Selecting a crystal by mean nearest-neighbour distance from crystals that contain gallium

Of 16 crystals that contain gallium, one is sought whose mean nearest-neighbour distance comes to 2.697 Å, within 0.040 Å. Each candidate is calculated in turn with PBEsol in VASP.

Known values of the mean atomic mass for all candidates:

```
candidate,mean atomic mass (u)
AlGaHgS4 (P2),60.8
Ca2GaIn (Amm2),66.2
Y2Ga3Sb5 (Imm2),99.6
AlGaIn3N5 (R3m),51.1
GaSb (Pa-3),95.7
GaIn2As3 (Cmcm),87.4
Ti2AlGa (Cmmm),48.1
AlGa2As3N6 (Cm),39.6
AlGa5P6 (R3),46.8
Al6GaSbAs6 (Cm),57.4
Ga2InSb3 (Cm),103.3
GaIn3SbP3 (Amm2),78.6
Ga6PN5 (Cm),43.3
Ga5InP6 (Cm),54.1
Sc4AlGaN6 (C2/m),30.0
GaCuSi2O6 (R3),28.5
```

The search is guided by a trend seen in earlier results for crystals that contain gallium: where the mean atomic mass is higher, the mean nearest-neighbour distance is mostly larger as well.

First comes AlGaIn3N5. Its mean nearest-neighbour distance is 2.007 Å.

This is too low, so the next candidate has a higher mean atomic mass: Y2Ga3Sb5, at 99.6 u. It gives 2.708 Å.

Its result meets the target of 2.697 Å within the tolerance, and the search among the crystals ends.